Candidates: 10 crystals of space group P-6m2. Wanted: a volume per atom of 22.8 Å³, tolerance 0.4 Å³. The volume per atom is computed candidate by candidate with PBE+D3(BJ) in VASP 6.6.1.

The mean atomic mass is already known for every candidate:

```json
[
  {"candidate": "GaSe", "mean atomic mass (u)": 74.35},
  {"candidate": "NbSbO4", "mean atomic mass (u)": 46.44},
  {"candidate": "HfTiSe4", "mean atomic mass (u)": 90.37},
  {"candidate": "TaMoS4", "mean atomic mass (u)": 67.52},
  {"candidate": "InB5N6", "mean atomic mass (u)": 21.08},
  {"candidate": "ReMo3S8", "mean atomic mass (u)": 60.88},
  {"candidate": "In2CdSnO6", "mean atomic mass (u)": 55.68},
  {"candidate": "VNiS4", "mean atomic mass (u)": 39.65},
  {"candidate": "Ti2NbWS8", "mean atomic mass (u)": 52.41},
  {"candidate": "TiTaS4", "mean atomic mass (u)": 59.51}
]
```

For crystals of space group P-6m2, earlier results link mean atomic mass and volume per atom. A higher mean atomic mass mostly means a larger volume per atom. The next candidate is chosen on that basis.

1. First: TiTaS4. Result: 18.6 Å³.
2. The value is too low, so the search moves to a higher mean atomic mass. HfTiSe4 has 90.37 u, and its result is 22.7 Å³.

The target was 22.8 Å³. This crystal meets it. No further candidates are needed.